Here we search for the biaxial strain in the (001) plane that gives WO3 (P4/nmm) a mean nearest-neighbour distance of 1.8077 Å, within 0.0020 Å, using PET-MAD-S 1.6 in UPET. Keep in mind that runs can be done at -1.6, -0.8, 0, +0.8 and +1.6 % and nowhere in between.

Start with 0 %: the result is 1.8153 Å. The value is too high. Since stretching a crystal usually moves its atoms apart, the next setting to try is −0.8 %, which gives 1.8078 Å. This meets the target within the tolerance, and the search ends.